# Which of the crystals that contain selenium has the wanted minimum direct gap

Here 11 crystals that contain selenium are searched for a minimum direct gap of 0.734 eV, within 0.050 eV. PBEsol runs in the unnamed plane-wave code take them one after another. For each candidate, earlier calculations have already given the formation energy:

| candidate | structure | formation energy (eV/atom) |
|---|---|---|
| ZnCd5SeS5 | P31m | -0.6507 |
| Zn4TeSe2S | P3m1 | -0.5993 |
| BaZrSe3 | Pnma | -1.6856 |
| Zn2TeSe | P3m1 | -0.5024 |
| Bi2Se3 | P-3m1 | -0.3707 |
| MgZnSe2 | R3m | -0.9220 |
| Mg2Zn2HgSe5 | I-4m2 | -0.7793 |
| MgCd5Te3Se3 | P3m1 | -0.5507 |
| Ga2CuPSe2 | I-4m2 | -0.4305 |
| Al2Cu2SeS3 | C2 | -0.7784 |
| ZnCd3Se4 | P-43m | -0.5852 |

For crystals that contain selenium, a higher formation energy has mostly come with a smaller minimum direct gap in earlier results, and the choice uses this.

1. The first candidate is Zn4TeSe2S. Its minimum direct gap comes out as 0.348 eV.
2. The last result is below the target, so the search moves to a lower formation energy. MgZnSe2, with -0.9220 eV/atom, gives 1.566 eV.
3. The last two points suggest, on a straight line, a formation energy of about -0.7016 eV/atom. With -0.6507 eV/atom, ZnCd5SeS5 is the closest remaining choice, giving 1.033 eV.

The search ends without a match. Judging by the results so far and the rule behind the search, the wanted crystal should have a formation energy between -0.6507 eV/atom and -0.5993 eV/atom. None of the untried candidates falls in that range. The closest result was that of ZnCd5SeS5, at 1.033 eV.